The question was which of 12 crystals that contain silver had a minimum direct gap of 5.286 eV, within 0.100 eV. It was answered by DSH calculations in VASP, one candidate after another. Relaxed structures were taken from prior r2SCAN calculations. The following table lists the mean atomic mass of each candidate, which was known before any calculation.

```
candidate   structure  mean atomic mass (u)
AlAgSe2          R-3m                 73.20
AlAgO2           R-3m                 41.71
Zn2AlAgTe4      I-42m                 97.00
AgHgSI           Pmma                116.86
AlAgO2       P6_3/mmc                 41.71
AgSnBO4           I-4                 43.06
AlAgS2       P6_3/mmc                 49.74
AgGeBO4           I-4                 36.47
AgCSN             R3m                 41.49
AlAgSe2      P6_3/mmc                 73.20
AlAgS2           R-3m                 49.74
Ca2AlAgTe4      I-42m                 90.68
```

Earlier results for crystals that contain silver showed that those with a higher mean atomic mass mostly had a smaller minimum direct gap. This guided the choice of candidates.

The first calculation, for AgHgSI, gave a minimum direct gap of 2.725 eV.

Since the value was too low, AlAgSe2 (R-3m) was calculated next, as its mean atomic mass of 73.20 u was lower. The result was 2.330 eV.

Against expectation from the mean atomic mass, the result for AlAgSe2 (R-3m) moved away from the target. The search continued with other candidates. Since the value was too low, AgGeBO4 was calculated next, as its mean atomic mass of 36.47 u was lower. The result was 6.131 eV.

The straight line through the two latest results met the target at a mean atomic mass of about 44.64 u, and AgSnBO4, at 43.06 u, was the nearest candidate left. It gave 4.450 eV.

From the last two results, a straight line pointed to a mean atomic mass of about 39.78 u. The remaining crystal closest to this was AgCSN, with 41.49 u. Its result was 5.294 eV.

This crystal met the target of 5.286 eV and was therefore the one sought.